The goal is a crystal with a lattice parameter c of 8.56 Å. A deviation of up to 0.09 Å is accepted. There are 11 crystals of space group I-42m that contain oxygen to choose from. We calculate them one by one with HSE06 in VASP 6.6.1. We already know the mean atomic mass of every candidate. The values are listed here.

| candidate | mean atomic mass (u) |
|---|---|
| HfSn3O8 | 55 |
| SrCaTi2O6 | 32 |
| Al4CN2O | 20 |
| Zr3TiO8 | 37 |
| Li3BiO4 | 37 |
| Li3VO4 | 17 |
| Zr3HfO8 | 48 |
| Hf3SnO8 | 65 |
| ZrHf3O8 | 63 |
| Li3PO4 | 14 |
| Li3NbO4 | 22 |

The choice follows a trend seen in earlier results for crystals of space group I-42m that contain oxygen. Those with a higher mean atomic mass mostly have a larger lattice parameter c.

First comes Zr3HfO8. Its result is 10.37 Å.

The result is too high. We turn to a lower mean atomic mass and choose Li3VO4 (17 u). It yields 8.62 Å.

This is the crystal that was looked for. The search took two runs.